Task: pick out, from 11 crystals of space group C2/m, one with a minimum direct gap of 0.705 eV (within 0.080 eV). The minimum direct gap comes from optB88-vdW runs in CP2K, one crystal per run.

The mean atomic mass is already known for every candidate. It is listed below.

```
candidate  mean atomic mass (u)
Hf2SnS6                   74.23
Sc5In2N7                  39.46
AlCl3                     33.33
SnPO3                     39.54
LaCO                      55.64
TiSi3O8                   21.68
W2Se3S                   106.11
HfSeS                     96.51
Pt3SnS8                   80.04
W2TeSe3                  122.03
ZnCd2C3N6                 34.19
```

Earlier work on crystals of space group C2/m helps here. In those crystals, the minimum direct gap mostly falls as the mean atomic mass rises. So we pick candidates accordingly. SnPO3 comes first. Its minimum direct gap is 1.943 eV. A higher mean atomic mass should bring the value down. So we try Hf2SnS6, at 74.23 u. The result is 1.164 eV. The last two results, joined by a straight line, point to a mean atomic mass of roughly 94.67 u. Next: HfSeS (96.51 u), result 0.715 eV. This is the crystal we were looking for.